## Which of the crystals of four elements reaches the wanted minimum direct gap

The question here is which of 9 crystals of four elements has a minimum direct gap of 3.3 eV, within 0.1 eV. The minimum direct gap was calculated with r2SCAN+rVV10+SOC in the unnamed code, for one candidate at a time.

The following table gives the known mean atomic mass of each candidate.

```
candidate          mean atomic mass (u)
Mg2GaAgS4 (I-42m)                 44.31
YSc2Ga2N5 (Imm2)                  38.83
KMg2GaS4 (I-42m)                  35.71
MgBeGe2As4 (I-4)                  59.78
Mg2GaAuS4 (I-42m)                 55.44
MgBeSi2As4 (I-4)                  48.65
CaCdPF (P4/nmm)                   50.62
CdPbPF (P4/nmm)                   92.40
YSc2In2N5 (Imm2)                  47.85
```

Among crystals of four elements, a higher mean atomic mass mostly goes with a smaller minimum direct gap, according to earlier results. This guides which candidate to try next. We started with CdPbPF, which gives 1.1 eV. Too low a value calls for a lower mean atomic mass. The next candidate is Mg2GaAgS4, at 44.31 u, and it gives 2.7 eV. The value lies below the target. A crystal with a lower mean atomic mass is therefore next: KMg2GaS4, whose mean atomic mass is 35.71 u. It gives 3.3 eV. This crystal is the one we were looking for, and the search ends here.